The goal is a change in volume per atom of -1.249 %, within 0.200 %, among 14 point defects in crystals that contain chlorine. We calculate candidates one by one with SevenNet-0+D3(BJ) in SevenNet. We start from the distance to the site's neighbours of each candidate, which earlier calculations provide. These values appear in the table below.

| candidate | crystal structure | defect | mean distance to neighbours (Å) |
|---|---|---|---|
| CdCl2 | R-3m | Zn-doped, cell of 36 atoms | 2.49 |
| Cs3P2Cl9 | P-3m1 | As-doped, cell of 28 atoms | 2.46 |
| MgZnCl4 | P-4m2 | Li-doped, cell of 24 atoms | 2.34 |
| SbI3Cl8 | P-1 | O-doped, cell of 36 atoms | 1.83 |
| CsCl | rock salt | Te-doped, cell of 32 atoms | 3.58 |
| Na4BrCl3 | Immm | 8.33% Se, −0.75% biaxial strain in the (100) plane | 2.87 |
| LaClO | P4/nmm | Te-doped, cell of 24 atoms | 3.53 |
| MgCl2 | R-3m | 6.25% Se, +2% biaxial strain in the (0001) plane | 2.68 |
| TiAsCl | P3m1 | 25% S, −1% biaxial strain in the (0001) plane | 2.42 |
| K4BrCl3 | R-3m | Te-doped, cell of 32 atoms | 3.32 |
| Bi2BrClO2 | Imma | Pb-doped, cell of 24 atoms | 2.51 |
| CsMgCl3 | P6_3/mmc | S-doped, cell of 30 atoms | 2.51 |
| RbNiCl3 | P6_3/mmc | Cu-doped, cell of 30 atoms | 2.46 |
| ScCl3 | R-3 | 25% Zr | 2.51 |

The choice of candidates follows earlier results for point defects in crystals that contain chlorine, in which those with a larger distance to the site's neighbours mostly show a larger change in volume per atom.

1. The first candidate is MgCl2 with 6.25% Se, and its change in volume per atom comes out as -0.351 %.
2. This is too high, so we move to a crystal with a smaller distance to the site's neighbours: TiAsCl with 25% S, with 2.42 Å. It gives 2.443 %.
3. Contrary to the rule of thumb, the value for TiAsCl with 25% S lies further off, so the distance to the site's neighbours is not the whole story. Since the value is too high, we try O-doped SbI3Cl8, which has a smaller distance to the site's neighbours (1.83 Å). It gives -1.222 %.

This crystal matches the target of -1.249 %, and the search ends.